**Share of Ge replaced by Si and the lattice parameter a of ZnGeP2 (P-4m2)**

Target: a lattice parameter a of 5.2640 Å ± 0.0080 Å for ZnGeP2 (P-4m2). Setting varied: share of Ge replaced by Si. Method: PBEsol in the unnamed code. Runs are available only at 0, 33.3, 66.7 and 100 %.

The first run, at 33.3 %, gives 5.3311 Å. Too high, but one run gives no direction. A second run at 100 % yields 5.2493 Å. With the target bracketed by 33.3 % and 100 %, the setting 66.7 % between them comes next. It yields 5.2894 Å. The available settings do not reach 5.2640 Å within the tolerance. It lies between the results for 66.7 % and 100 %, which are neighbours. 100 % is nearest, with 5.2493 Å. By linear interpolation, the target corresponds to about 88 %.